Suppose we need a maximum zone-centre phonon frequency without LO shift of 495.62 cm⁻¹, within 30.00 cm⁻¹, and have 16 crystals of space group I4mm to choose from. Using PET-OMat-S in UPET, we calculate the maximum zone-centre phonon frequency without LO shift of one candidate after another.

Here are the candidates with their known mean atomic mass:

| candidate | mean atomic mass (u) |
|---|---|
| CoW2Si3Ge3 | 81 |
| Ge4PbTe3Se2 | 104 |
| NbWMoSi6 | 60 |
| NbNiWSi6 | 56 |
| CeNi2SiGe | 72 |
| AlCuRu | 64 |
| HfPdBi | 165 |
| ScVHg | 99 |
| NbMoO5 | 38 |
| NiCuRu | 74 |
| Mn2Co3Ni2 | 58 |
| NaLaVO4 | 40 |
| Hf2NbCN2 | 82 |
| CeBC | 54 |
| Fe2Co2Ni | 58 |
| Sr3TiMoO7 | 43 |

Among crystals of space group I4mm, a higher mean atomic mass mostly goes with a lower maximum zone-centre phonon frequency without LO shift, according to earlier results. This helps us choose.

Candidate one is CeNi2SiGe, and its maximum zone-centre phonon frequency without LO shift is 338.53 cm⁻¹. The result is below the target, so we move to a lower mean atomic mass. The crystal NbNiWSi6, at 56 u, gives 493.67 cm⁻¹. So this is the crystal we wanted, found after two runs.